### Finding the pressure that gives GaB3As2N2 (Pmm2) a set lattice parameter b

Task: find the pressure at which GaB3As2N2 (Pmm2) has a lattice parameter b of 5.676 Å ± 0.040 Å, using rev-vdW-DF2 in VASP 6.6.1. The available settings are 0, 2, 4 and 8 GPa, and no others.

At 0 GPa, the first result is 6.367 Å.

The value so far is too high. Since pressure usually shortens the lattice parameters, the next setting is 4 GPa, which gives 5.906 Å.

The step was in the right direction but fell short. Continuing to 8 GPa gives 5.653 Å.

That meets the target 5.676 Å within the tolerance. Search complete after three runs.